Finding the biaxial strain in the (001) plane that gives MgTi2O5 (Cmcm) a chosen minimum direct gap

The minimum direct gap of MgTi2O5 (Cmcm) is to be brought to 2.61 eV, within 0.01 eV, by a suitable choice of biaxial strain in the (001) plane. The calculations use PBE in GPAW. For this question the available settings are 0, +1, +2 and +3 %. No other values can be computed.

A first run is made at +1 %. It gives 2.78 eV.
This is too high. With only one run, the direction is not yet known, so a second run is made at 0 %. It gives 2.86 eV.
A linear estimate from the last two results places the target near +3.1 %, so the next run is at +3 %, the closest setting. It gives 2.61 eV.
The result lies within the tolerance, and the search stops here.